There are 13 crystals that contain aluminium to choose from. We want one with a volume per atom of 14.4 Å³, give or take 0.6 Å³. We calculate one candidate at a time with PBE+U in VASP.

The table below gives the known mean atomic mass of every candidate.

```json
[
  {"candidate": "Mn3Al2O6", "structure": "Cm", "mean atomic mass (u)": 29},
  {"candidate": "Sr2VAl3O8", "structure": "P2_1", "mean atomic mass (u)": 31},
  {"candidate": "Gd3AlSe2S4", "structure": "Cmc2_1", "mean atomic mass (u)": 78},
  {"candidate": "Eu4Al2Si3", "structure": "P6_3/mmc", "mean atomic mass (u)": 83},
  {"candidate": "Al2Fe2As2O9", "structure": "Pbam", "mean atomic mass (u)": 31},
  {"candidate": "Li4AlCo3O8", "structure": "R-3m", "mean atomic mass (u)": 22},
  {"candidate": "La3Eu3Al22", "structure": "Cm", "mean atomic mass (u)": 52},
  {"candidate": "Gd3Al3SiB2", "structure": "P6_3/mmc", "mean atomic mass (u)": 67},
  {"candidate": "K2Cr2Al2O7", "structure": "P-3m1", "mean atomic mass (u)": 27},
  {"candidate": "KAl8Co3O17", "structure": "R3m", "mean atomic mass (u)": 24},
  {"candidate": "AlCo3F12", "structure": "Im-3m", "mean atomic mass (u)": 27},
  {"candidate": "EuAlClF4", "structure": "Pmmn", "mean atomic mass (u)": 41},
  {"candidate": "GdZn2Al2Ni", "structure": "Cmcm", "mean atomic mass (u)": 67}
]
```

Earlier results for crystals that contain aluminium show a trend. Those with a higher mean atomic mass mostly have a larger volume per atom. I used this to choose the next candidate.

We start with AlCo3F12. The result is 13.6 Å³.

That value is too low. We move to a higher mean atomic mass and take Sr2VAl3O8, whose mean atomic mass is 31 u. The result is 14.7 Å³.

That matches the target of 14.4 Å³ within the tolerance. The search ends with this crystal.